We ask at which biaxial strain in the (001) plane the density of WO3 (P-42_1m) reaches 6.662 g/cm³, within 0.004 g/cm³, and answer with PBE calculations in VASP. Runs are available at -2, -1, 0, +1 and +2 % and at no other setting.

We start at −1 % and obtain 6.755 g/cm³. It is known that stretching a crystal usually lowers its density. As the present result is too high, the search continues with +1 % and finds 6.672 g/cm³. The last step goes the right way but not far enough, so we continue to +2 %. It gives 6.662 g/cm³. That meets the target of 6.662 g/cm³ within the tolerance, and the search stops after three runs.